The volume per atom of TiTaSi4 (Amm2) depends on the biaxial strain in the (100) plane. The setting at which it reaches 14.54 Å³, within 0.03 Å³, is located here by calculations with PBEsol in VASP. Calculations can be performed only at the following settings: -1.6, -0.8, 0, +0.8 and +1.6 %.

At +0.8 %, the starting point, the result is 14.40 Å³.

The next run uses +1.6 % and gives 14.54 Å³. This setting was chosen because the value so far was too low, and stretching a crystal usually gives it more volume. This result agrees with the target of 14.54 Å³ within the tolerance, and the search ends after two runs.